**A target ionisation energy in films that contain aluminium**

Here's the question. We have 11 films that contain aluminium. Which one has an ionisation energy of 7.18 eV, within 0.10 eV? We calculate the ionisation energy with PBE in CP2K 2026.2, one candidate at a time. One thing to know: the crystal structures came from an earlier relaxation with PBEsol.

We already know the band gap of each candidate from earlier calculations. Here they are.

\begin{tabular}{lrrr}
\hline
candidate & crystal structure & film & band gap (eV) \\
\hline
AlGa2Bi3(100) & I-4m2 & 9.0 Å & 0.17 \\
Al5As2P3(110) & – & 10 Å, As at the surface & 0.84 \\
Al2SbAs(11-20) & P3m1 & 6.3 Å & 0.54 \\
Sc3AlInN5(110) & I4mm & 8.9 Å & 0.86 \\
Al2In3SbAs4(010) & Cm & 4.3 Å & 1.59 \\
AlIn2SbP2(010) & Imm2 & 10.6 Å & 0.39 \\
TaAlO4(100) & C2/m & 11.6 Å & 3.99 \\
AlBP2(11-20) & R3m & 5.3 Å & 0.64 \\
AlGaO3(001) & C2/m & 11.1 Å & 1.90 \\
Sr3AlN3(0001) & P6\_3/m & 13.3 Å & 0.65 \\
GaAlP2(11-20) & R3m & 11.6 Å & 1.18 \\
\hline
\end{tabular}

In films that contain aluminium, earlier results link the two. A larger band gap mostly means a higher ionisation energy. We let that steer the choice. For AlIn2SbP2(010), the ionisation energy is 4.63 eV. That's our starting point. The value is too low, so we move to a larger band gap. We take AlGaO3(001) (1.90 eV) and get 6.79 eV. Below target. Next is TaAlO4(100), whose band gap is larger, at 3.99 eV. We get 7.68 eV. So the search ends without a match. From what we have seen, and from the rule we used, the right crystal would have its band gap between 1.90 eV and 3.99 eV. No remaining candidate has that. The closest was AlGaO3(001), with 6.79 eV.